At which strain along [010] under uniaxial stress does the band gap of Ga7InSe4S4 (Cm) come to 1.011 eV, give or take 0.020 eV? We answer this with PBE+D3 runs in SIESTA. The available settings are limited to -2, -1, 0, +1 and +2 %, and the answer must be sought among these.

We started at 0 % and got 0.936 eV. That falls short, but one run isn't enough to pick a direction. At +2 % we get 0.761 eV. The linear estimate says about -0.9 %. We ran the nearest available setting, -1 %, and got 1.021 eV. Close enough to 1.011 eV, so we're done.